The aim is a volume per atom of 21.75 Å³ (tolerance 0.04 Å³) for Mo3Sb7 (Im-3m), to be reached by adjusting the pressure. All runs are carried out with UPET 0.3.1 at the PET-OMat-S level. The available settings are restricted to 0, 1, 2, 3 and 4 GPa.

Starting at 0 GPa, the calculation yields 22.55 Å³. A value that is too high has been obtained up to this point. Given that pressure lowers the volume per atom, the next run is made at 2 GPa. The result is 22.13 Å³. The last two runs, joined by a straight line, put the target at roughly 3.8 GPa. The run is made at 4 GPa, the nearest available setting, and gives 21.73 Å³. With this result inside the tolerance, the search is complete after three runs.

The following table lists every run mentioned in the preceding text, in the sequence in which the runs were made.

```
pressure (GPa)	volume per atom (Å³)
0	22.55
2	22.13
4	21.73
```